Which of 10 crystals that contain sodium has a net spin moment per atom of 0.299 μB, to within 0.020 μB? I answer it with PBE in CP2K 2026.2, one candidate after another.

Here is the density of states near the Fermi level for each candidate, as known from earlier calculations.

```
candidate   structure  DOS within 0.2 eV of the Fermi level (states/eV per atom)
NaLaVO4          I4mm                                                       0.51
Na2CoNiAs2      P-4m2                                                       0.57
NaVS2           P-3m1                                                       1.07
NaYVO4           I4mm                                                       0.51
NaLuVO4          I4mm                                                       0.52
Na2Ti2Sb2O     I4/mmm                                                       0.52
NaNiO2           R-3m                                                       0.54
NaLiMn2S4          Pm                                                       0.54
NaLaNi2O4        Amm2                                                       0.32
NaLaRu2O6       I-42m                                                       0.52
```

The choice follows a trend from earlier results for crystals that contain sodium: a higher density of states near the Fermi level mostly comes with a larger net spin moment per atom. The first candidate is NaNiO2, with a net spin moment per atom of 0.250 μB. That is too low, so I take a crystal with a higher density of states near the Fermi level next: Na2CoNiAs2, whose density of states near the Fermi level is 0.57 states/eV per atom. It gives 0.311 μB. That is within the tolerance, so this is the crystal the search was for.